**Density of states near the Fermi level of PtTeS (P6_3mc) as a function of number of layers**

The number of layers at which the density of states near the Fermi level of PtTeS (P6_3mc) reaches 1.203 states/eV per atom, within 0.030 states/eV per atom, is sought by calculations with LDA in GPAW. Structural relaxation had been carried out separately, with PBE+D3(BJ), prior to these calculations. No settings other than 1, 2, 3 and 5 layers can be used for runs.

The search is started at 3 layers, where 0.599 states/eV per atom is obtained. The value lies below the target. To establish the direction, a further run is made at 5 layers, which gives 0.528 states/eV per atom. The search is reversed after a step in the wrong direction, and 1 layer is calculated next, giving 1.182 states/eV per atom. With this, 1.203 states/eV per atom is reached within the tolerance, and no further setting is tried.